Target: a mean nearest-neighbour distance of 2.10 Å, within 0.02 Å. Candidates: 11 crystals that contain tungsten. Each is calculated in turn with PET-OMat-S in UPET. The table lists the mean atomic mass of all candidates, known beforehand.

| candidate | mean atomic mass (u) |
|---|---|
| Ru3WSi2 (P4/mmm) | 90.5 |
| Ba2CuWSe6 (I4/m) | 99.6 |
| TiCuW (P4/nmm) | 98.4 |
| Mn2WSn (Heusler) | 103.1 |
| WMoSb2 (P-3m1) | 130.8 |
| TiV2WN4 (Pmm2) | 48.7 |
| W2Mo4Si3 (C2) | 92.9 |
| Cr3W2N5 (P-6m2) | 59.4 |
| V2Co9W (R3m) | 68.0 |
| Co6W (I4/mmm) | 76.8 |
| NbAl6W (P4/mmm) | 54.8 |

For crystals that contain tungsten, mean atomic mass and mean nearest-neighbour distance mostly rise together: a higher mean atomic mass, a larger mean nearest-neighbour distance. This guides which candidate comes next. Ru3WSi2 is calculated first. It gives 2.54 Å. This is too high. The next candidate is TiV2WN4, whose mean atomic mass is lower, at 48.7 u. It gives 2.11 Å. This is the one that was looked for, with the target of 2.10 Å met.